Which of 13 crystals that contain selenium comes to a maximum zone-centre phonon frequency without LO shift of 155.80 cm⁻¹, within 7.00 cm⁻¹, is found by calculating the candidates one after another with MACE-MPA-0 in MACE. To guide the choice, the table below gives the mean atomic mass of each candidate, which is known in advance.

| candidate | mean atomic mass (u) |
|---|---|
| Hg6PbSe7 (R3m) | 140 |
| ZrVSe4 (Pc) | 76 |
| Mg4TeSe3 (P-43m) | 58 |
| ZnCdSeS (Pmm2) | 72 |
| Mg3SiSe (P3m1) | 36 |
| Mn5PbTe5Se (P3m1) | 100 |
| Pd2TeSe3 (P2_1) | 96 |
| HfWSe8 (P422) | 99 |
| Nb2Se5 (Pbam) | 83 |
| Ge7SnSe4S4 (Cmmm) | 67 |
| Al3CuP2Se2 (P-4m2) | 46 |
| Hf5Se3S (Cm) | 129 |
| Ba2ZrSnSe6 (P4/mmm) | 96 |

Previous results for crystals that contain selenium point to a pattern. Those with a higher mean atomic mass tend to have a lower maximum zone-centre phonon frequency without LO shift, and this pattern steers the search.

The first candidate is ZnCdSeS, whose maximum zone-centre phonon frequency without LO shift comes out at 251.24 cm⁻¹.

The last result lies above the target, which calls for a higher mean atomic mass. The candidate HfWSe8, at 99 u, yields 197.63 cm⁻¹.

Joining the last two results with a straight line points to a mean atomic mass near 120 u. The closest remaining candidate is Hf5Se3S, at 129 u, which yields 248.07 cm⁻¹.

Contrary to what the mean atomic mass suggested, Hf5Se3S takes the result further from the target. The rule of thumb has its limits, and we carry on. To bring the value down toward the target, we take Hg6PbSe7, with a higher mean atomic mass of 140 u. Its result is 153.11 cm⁻¹.

With this, the target of 155.80 cm⁻¹ is met within the tolerance, and the search among the crystals is over.